## Matching a target minimum direct gap within crystals of space group Cm

Which of these 10 crystals of space group Cm reaches a minimum direct gap of 2.38 eV (within 0.09 eV)? We check one candidate after another with PBEsol calculations in VASP. We relaxed the structures with PBE first and then ran the calculations on them.

The table below gives the mean atomic mass of each candidate, which is known beforehand.

| candidate | mean atomic mass (u) |
|---|---|
| Tl3AsSe2S | 125.4 |
| Al2GaIn2As5 | 72.8 |
| Ga3AlAs4 | 67.0 |
| GaAlSb2 | 85.1 |
| GaAlP2 | 39.7 |
| Sc3AlGa2N6 | 32.1 |
| Mg2ZnCdSe4 | 67.8 |
| Si6Ge5Sn | 54.2 |
| GaAlAs2 | 61.6 |
| GaAlN2 | 31.2 |

In earlier results for crystals of space group Cm, the crystals with a smaller minimum direct gap were mostly the ones with a higher mean atomic mass, so we use the mean atomic mass to guide the search.

First up is GaAlSb2, with a minimum direct gap of 0.24 eV. To bring the value up, we choose a crystal with a lower mean atomic mass, namely GaAlN2 (31.2 u). The result is 2.70 eV. A linear estimate from the last two results points to a mean atomic mass of roughly 38.2 u. The closest remaining candidate is GaAlP2, at 39.7 u, which gives 1.49 eV. From the last two results, a straight line suggests a mean atomic mass of about 33.4 u. Among the remaining crystals, Sc3AlGa2N6 with 32.1 u is closest. It gives 2.37 eV. This one is close enough to 2.38 eV: Sc3AlGa2N6 gives 2.37 eV. That makes four runs altogether.